## Finding a target density among crystals that contain titanium

Among 16 crystals that contain titanium, we look for one whose density equals 9.04 g/cm³, within 0.30 g/cm³, calculating one candidate after another with PET-OMat-S in UPET.

Below, each candidate appears with its known mean atomic mass.

```
candidate	structure	mean atomic mass (u)
ZrTiVSi3	Amm2	46
BaTiInSi2	Cmmm	71
HfTi	C2/m	113
TiTa2Si3Ge3	C2	79
Ti6VC2N5	R3m	31
Ti2CrC2N	I4mm	31
ZrHf6TiN8	Fm-3m	83
ZrTi9Ge6	Amm2	60
TiIrGe2	Pmn2_1	96
Rb2TiCl6	Fm-3m	48
LaTiFe4Si4	C2/m	52
Li2TiAl	Heusler	22
TiTa3O8	P2/m	60
La2TiZnO6	P4/mmm	49
Ti3Hg	Pm-3n	86
HfTiV2Mo8	Pmm2	91
```

Among crystals that contain titanium, a higher mean atomic mass mostly goes with a higher density, according to earlier results. The search uses this to choose among the candidates.

For the first candidate, Rb2TiCl6, the calculation yields a density of 2.66 g/cm³. The result lies below the target. We move to a higher mean atomic mass and take HfTi (113 u), which yields 9.40 g/cm³. This is too high, so the next candidate has a lower mean atomic mass: HfTiV2Mo8, at 91 u. It gives 8.98 g/cm³. This meets the target of 9.04 g/cm³, and the search stops after three runs.